This search seeks the biaxial strain in the (001) plane for which GaAl3N4 (Pm-3m) has a maximum zone-centre phonon frequency without LO shift of 701 cm⁻¹, with a tolerance of 1 cm⁻¹. Each run is a PBEsol calculation performed in VASP. Calculations are available only at the following settings: 0, +0.75, +1.5 and +2.25 %.

The search begins at 0 %, where the result is 676 cm⁻¹.

The first run used the extreme setting, and the value it gave is too low. Only settings on one side of the range remain, so +0.75 % is tried next. It gives 683 cm⁻¹.

A straight line through the last two results reaches the target at about +2.68 %. The nearest available setting, +2.25 %, gives 701 cm⁻¹.

This is within the tolerance around the target, and no further runs are needed. The search required three runs in total.